## Band gap among crystals that contain indium

In this part we want to find which of 10 crystals that contain indium has a band gap of 0.7 eV, within 0.1 eV. The band gap is calculated for one candidate at a time with HSE06+D3(BJ) in VASP. We did not relax the structures in this step. They had already been relaxed with r2SCAN.

The known mean atomic mass values of the candidates are these:

\begin{tabular}{lr}
\hline
candidate & mean atomic mass (u) \\
\hline
AlIn2SbAs2 (Imm2) & 88.0 \\
Al7InSb3As2P3 (Pm) & 57.0 \\
InS (wurtzite) & 73.4 \\
Ga2In4As3P3 (Cm) & 76.4 \\
GaInO3 (P6\_3/mmc) & 46.5 \\
In6Sb2As2PN (Cm) & 93.9 \\
Ga2InAs3 (P6\_3mc) & 79.8 \\
Al3In2As3P2 (R3m) & 59.7 \\
In3P2N (P3m1) & 70.1 \\
AlIn4As3P2 (R3m) & 77.3 \\
\hline
\end{tabular}

Earlier results for crystals that contain indium show that those with a higher mean atomic mass mostly have a smaller band gap. We used this to guide which candidate to try.

For GaInO3, our first candidate, we get a band gap of 3.2 eV. Since this is too high, the next candidate should have a higher mean atomic mass. We chose Ga2InAs3 (79.8 u) and got 0.7 eV. So this is the crystal we were looking for.